# Candidate search for a given bulk modulus among crystals that contain indium

The question is which of 16 crystals that contain indium reaches a bulk modulus of 66.2 GPa within 5.0 GPa. Calculations with SevenNet-0 in SevenNet 0.13.0 address one candidate at a time.

Earlier calculations give the following values of formation energy for the candidates.

| candidate | formation energy (eV/atom) |
|---|---|
| Ga4InN5 (R3m) | -0.3484 |
| InAuO3 (C2/c) | -0.8226 |
| InCu2Sb (P-6m2) | -0.0092 |
| AlInO3 (Imma) | -2.2231 |
| YSc2In2N5 (Immm) | -1.0369 |
| AlInS3 (R3c) | -0.7409 |
| CuInS2 (P6_3/mmc) | -0.3650 |
| Sc6AlInN8 (C2/m) | -1.5702 |
| In4SbP3 (Amm2) | -0.1502 |
| In5AsP4 (Imm2) | -0.2175 |
| AlGa3In2P6 (P3m1) | -0.3675 |
| Sc9InSn2B3 (P-3m1) | -0.5736 |
| LuScAlInO6 (R3) | -2.8666 |
| AlGa2InSb4 (R3m) | -0.1373 |
| Ga5InSb3As3 (Cm) | -0.2105 |
| Al2In3BP6 (Cm) | -0.2261 |

Guide for the choice: in earlier results on crystals that contain indium, those with a higher formation energy mostly had a lower bulk modulus. First candidate: Ga5InSb3As3. Its bulk modulus is 44.5 GPa. That is too low. Next comes a crystal with a lower formation energy: Sc9InSn2B3, at -0.5736 eV/atom. It gives 77.7 GPa. Linear estimate: target at formation energy ≈ -0.4478 eV/atom. The closest remaining candidate, AlGa3In2P6 at -0.3675 eV/atom, gives 68.2 GPa. This crystal is the one sought. Search complete.